# Exercise: screening crystals of space group Pm-3m for a chosen effective electron mass

I look among 8 crystals of space group Pm-3m for one with an effective electron mass of 0.64 mₑ, within 0.01 mₑ. Each candidate is calculated separately with PBEsol in GPAW.

For each candidate, the band gap is known from earlier work, and I collect the values in the following table.

| candidate | band gap (eV) |
|---|---|
| Ca3PCl3 | 1.7 |
| Ca3PN | 0.7 |
| Na3LiH4 | 3.4 |
| Ca3BiCl3 | 1.7 |
| Ca3AsCl3 | 1.7 |
| CdPb3F8 | 4.1 |
| Ca3SbCl3 | 1.7 |
| Na3AgBr4 | 1.1 |

To pick candidates, I rely on what earlier results show for crystals of space group Pm-3m: those with a larger band gap mostly have a larger effective electron mass.

1. I start with Na3AgBr4. The calculation gives 0.25 mₑ.
2. I need a higher value, so I go to a crystal with a larger band gap. For Ca3PCl3, with 1.7 eV, I get 0.43 mₑ.
3. The result is below the target. I therefore choose Na3LiH4, with a larger band gap of 3.4 eV, and get 0.63 mₑ.

So this crystal is the one I wanted, and I stop here.